### Finding the biaxial strain in the (001) plane that gives Si6GeC3 (Cm) a chosen volume per atom

The biaxial strain in the (001) plane is adjusted until the volume per atom of Si6GeC3 (Cm) lies within 0.030 Å³ of 14.832 Å³. Each run uses PET-OMat-S as implemented in UPET. The search is restricted to -1, 0, +1 and +2 %, since runs are possible at these settings alone.

At 0 %, the result is 14.426 Å³. The value obtained so far was too low. It is known that stretching a crystal usually gives it more volume. The next run therefore used +2 %, on the side this points to. It gave 14.818 Å³. With this result, the target of 14.832 Å³ is met within the tolerance. The search is complete.